Which pressure brings the volume per atom of KLiSe (P4/nmm) to 21.336 Å³ within 0.100 Å³? Runs with SCAN in VASP answer this. Calculations exist for 0, 1.5, 3 and 4.5 GPa and for no other settings.

Starting at 0 GPa yields 24.228 Å³. So far the result is too high. We know that pressure lowers the volume per atom. This points to 3 GPa, which gives 22.138 Å³. A linear estimate from the last two runs points to about 4.2 GPa. We run the nearest setting, 4.5 GPa, and get 21.374 Å³. The target is met at 4.5 GPa, with 21.374 Å³, after three runs.

Below is the full list of runs, in the order they were made.

```
pressure (GPa)  volume per atom (Å³)
0                             24.228
3                             22.138
4.5                           21.374
```